## Finding a crystal with a given minimum direct gap among crystals of space group R3

We have 10 crystals of space group R3. We want one with a minimum direct gap of 1.05 eV, give or take 0.10 eV. Each candidate is calculated separately with PW91 in SIESTA. Keep in mind how the structures were prepared. They were relaxed earlier with PBE.

Here are the candidates with their mean atomic mass. These values are known in advance.

| candidate | mean atomic mass (u) |
|---|---|
| Li2HfWO6 | 47.22 |
| Fe2SnPbO6 | 53.36 |
| Li2NbSbO6 | 32.45 |
| Li2TaNbO6 | 38.37 |
| Li2NbAsO6 | 27.77 |
| Sc2AlGaO6 | 28.26 |
| Li2NbBiO6 | 41.18 |
| AlGa2InO6 | 37.72 |
| In3BiO6 | 64.94 |
| ZrFe2PbO6 | 50.61 |

The mean atomic mass is a good guide here. For crystals of space group R3, earlier results show that a higher mean atomic mass mostly means a smaller minimum direct gap. We choose candidates with this in mind.

Let us begin with AlGa2InO6. Its minimum direct gap is 2.49 eV. This result is too high. So we pick a crystal with a higher mean atomic mass. We choose Fe2SnPbO6, whose mean atomic mass is 53.36 u. It gives 0.65 eV. By a straight line through the last two points, the target lies near 49.96 u in mean atomic mass. ZrFe2PbO6 (50.61 u) is nearest and gives 1.05 eV. So this crystal matches the target of 1.05 eV. We can stop the search now.